Which of the crystals of three elements has the wanted mean nearest-neighbour distance

Goal: among 9 crystals of three elements, one with a mean nearest-neighbour distance of 2.43 Å, within 0.04 Å. The mean nearest-neighbour distance is calculated per candidate with PBEsol+D3 in GPAW 26.7.0.

Each candidate's mean atomic mass is already available. The table lists it.

```json
[
  {"candidate": "Ga3AlN4", "structure": "P3m1", "mean atomic mass (u)": 36.5},
  {"candidate": "CsSrCl3", "structure": "cubic perovskite", "mean atomic mass (u)": 65.4},
  {"candidate": "GaInSe2", "structure": "P-3m1", "mean atomic mass (u)": 85.6},
  {"candidate": "ZnSnAs2", "structure": "I-42d", "mean atomic mass (u)": 83.5},
  {"candidate": "CdSiAs2", "structure": "I-42d", "mean atomic mass (u)": 72.6},
  {"candidate": "Si2N2O", "structure": "Cmc2_1", "mean atomic mass (u)": 20.0},
  {"candidate": "Ga4AsN3", "structure": "P-43m", "mean atomic mass (u)": 49.5},
  {"candidate": "MgHF", "structure": "P4/nmm", "mean atomic mass (u)": 14.8},
  {"candidate": "CsCdBr3", "structure": "cubic perovskite", "mean atomic mass (u)": 97.0}
]
```

Among crystals of three elements, a higher mean atomic mass has mostly gone with a larger mean nearest-neighbour distance in earlier results. The search uses this to choose candidates.

The search begins with Ga4AsN3, which gives 2.06 Å.

The value is too low. CdSiAs2, with a higher mean atomic mass of 72.6 u, comes next and gives 2.41 Å.

With this result the target of 2.43 Å is met, and the search among the crystals is complete.